To find out which biaxial strain in the (110) plane gives Cu2ZnSnSe4 (I-4) a band gap of 0.626 eV, within 0.009 eV, we carry out a series of HSE06 calculations in VASP. The crystal structures had been relaxed beforehand with r2SCAN. Calculations are available only at the following settings: 0, +0.75, +1.5 and +2.25 %.

We begin at 0 % and obtain 0.804 eV.

Starting at the limit of the range, the first run gave too high a value. The remaining settings all lie on one side of it. Of these, +0.75 % comes next. Its run gives 0.763 eV.

The last step went the right way but not far enough, so we go on to +1.5 %, which gives 0.698 eV.

A linear estimate from the last two points puts the target near +2.33 %, so we run at +2.25 %, the closest setting, and obtain 0.630 eV.

The result lies within the tolerance of the target value, so no further runs are needed.